### Solution: choosing among crystals of space group Imm2 by estimated Vickers hardness

Out of 11 crystals of space group Imm2, we want the one with an estimated Vickers hardness of 14.08 GPa, within 0.40 GPa. Calculations use PBE in VASP 6.6.1 and treat one candidate at a time. Earlier calculations give the bulk modulus of each candidate, as listed in the table below.

| candidate | bulk modulus (GPa) |
|---|---|
| Al3SbP2 | 69 |
| Al3As2P | 72 |
| B3SbP2 | 137 |
| AlB2P3 | 125 |
| Ga3SbP2 | 63 |
| Al2GaSb2As | 52 |
| AlGa4Sb5 | 45 |
| Al2BAs2P | 86 |
| Ga3SbAsP | 57 |
| In5AsP4 | 59 |
| Al3AsP2 | 77 |

Among crystals of space group Imm2, a higher bulk modulus has so far mostly gone with a higher estimated Vickers hardness. This guides the choice of the next candidate.

Starting with Ga3SbAsP, we find an estimated Vickers hardness of 5.65 GPa. With the value too low, the next choice is AlB2P3, which has a higher bulk modulus of 125 GPa and gives 14.16 GPa. This is the crystal that meets the target of 14.08 GPa, so the search is complete.